We want to find, among 9 crystals that contain cadmium, one with a volume per atom of 24.571 Å³ (within 0.300 Å³). Each candidate is calculated in turn using r2SCAN in VASP 6.6.1. The mean atomic mass is already known for every candidate, as listed below.

| candidate | structure | mean atomic mass (u) |
|---|---|---|
| Cd7Si | P4/mmm | 101.87 |
| MgCd | R-3m | 68.36 |
| BeCdSnPbAs4 | I-4 | 93.38 |
| Mg2TlCd | F-43m | 91.35 |
| CdHg4Te5 | I-4m2 | 155.28 |
| MgZn3CdSe5 | Imm2 | 72.77 |
| AlCd2AgSe4 | Amm2 | 84.44 |
| CdP2 | Pna2_1 | 58.12 |
| CdPbAs2 | Aem2 | 117.36 |

Earlier results show that, for crystals that contain cadmium, those with a higher mean atomic mass mostly have a larger volume per atom. The choice of candidates follows this.

First up is CdP2, and its volume per atom is 23.347 Å³.

That is too low, so the next candidate should have a higher mean atomic mass: MgCd, with 68.36 u. It gives 21.673 Å³.

Against the trend, MgCd ends up further from the target. That means the mean atomic mass does not account for everything. Since the result is too low, I moved to a crystal with a higher mean atomic mass, namely AlCd2AgSe4 (84.44 u), which gives 27.113 Å³.

A linear estimate based on the last two results points to a mean atomic mass of around 76.93 u. I took MgZn3CdSe5, whose mean atomic mass of 72.77 u is closest, and got 24.564 Å³.

So this is the one, and the search ends after four runs.